The search covers 12 crystals of space group C222 that contain arsenic, with a mean nearest-neighbour distance of 2.4964 Å, within 0.0080 Å, as the aim. One candidate at a time is calculated with PBEsol in VASP.

For all candidates, the mean atomic mass is known in advance:

<table>
<tr><th>candidate</th><th>mean atomic mass (u)</th></tr>
<tr><td>Ga6AsP5</td><td>54</td></tr>
<tr><td>Al6AsP5</td><td>33</td></tr>
<tr><td>AlGaIn4As2P4</td><td>69</td></tr>
<tr><td>In3As2P</td><td>88</td></tr>
<tr><td>Al5InSb2As4</td><td>66</td></tr>
<tr><td>Al3AsP2</td><td>36</td></tr>
<tr><td>Al2SbAs</td><td>63</td></tr>
<tr><td>V3Si4As2</td><td>46</td></tr>
<tr><td>Ga3SbAs2</td><td>80</td></tr>
<tr><td>In6AsP5</td><td>77</td></tr>
<tr><td>CdHgAs2P2</td><td>87</td></tr>
<tr><td>AlGaInSb2As</td><td>88</td></tr>
</table>

Among crystals of space group C222 that contain arsenic, a higher mean atomic mass has mostly come with a larger mean nearest-neighbour distance in earlier results, which guides the selection.

First, AlGaInSb2As is calculated, giving 2.7322 Å.

Since the result lies above the target, the next candidate should have a lower mean atomic mass. The choice is V3Si4As2 (46 u), giving 2.4746 Å.

A linear estimate from the last two results places the target near a mean atomic mass of 50 u. The closest remaining candidate is Ga6AsP5 (54 u), which gives 2.3619 Å.

Contrary to the rule of thumb, Ga6AsP5 lies further from the target, which shows that the mean atomic mass does not decide alone. The search continues. Since the result is too low, Ga3SbAs2 is taken next, with its higher mean atomic mass of 80 u. It gives 2.4924 Å.

This crystal is therefore the one sought, found after four runs.